**Which biaxial strain in the (10-10) plane gives Ag5Sn (R32) the wanted maximum zone-centre phonon frequency without LO shift**

Here is how I found the biaxial strain in the (10-10) plane at which Ag5Sn (R32) has a maximum zone-centre phonon frequency without LO shift of 138.86 cm⁻¹, to within 1.00 cm⁻¹. All runs were done with r2SCAN in the unnamed plane-wave code. The settings open to us are 0, +1.2, +2.4 and +3.6 %, and no other values can be run.

The first setting was 0 %, with a result of 155.89 cm⁻¹.

Because the run at the end of the range already gave too high a value, the remaining candidates all lay on one side of it. Of those, +2.4 % was next, and it gave 139.07 cm⁻¹. Since this lies within the tolerance, the search was complete after two runs.